# Finding the strain along [100] under uniaxial stress at which Al6CoIr5 (Cmmm) reaches a given uniaxial stress

This search looked for the strain along [100] under uniaxial stress that brought the uniaxial stress of Al6CoIr5 (Cmmm) to 4.1 GPa, with a tolerance of 0.6 GPa, using PBE in VASP. Calculations could be carried out only at -2, -1, +1 and +2 %.

At −2 %, the first run gave −6.0 GPa. At this point the result was too low. It is known that more stretching needs more tensile stress. The search therefore moved to +1 %, which gave 2.9 GPa.

The direction was right but the distance too short, so +2 % was tried next and gave 5.8 GPa. No available setting met the tolerance. Settings +1 % and +2 % were neighbours whose results bracketed the target of 4.1 GPa, yet both fell outside the tolerance. The closest result, 2.9 GPa, came from +1 %. Linear interpolation between them placed the target at about +1.4 %.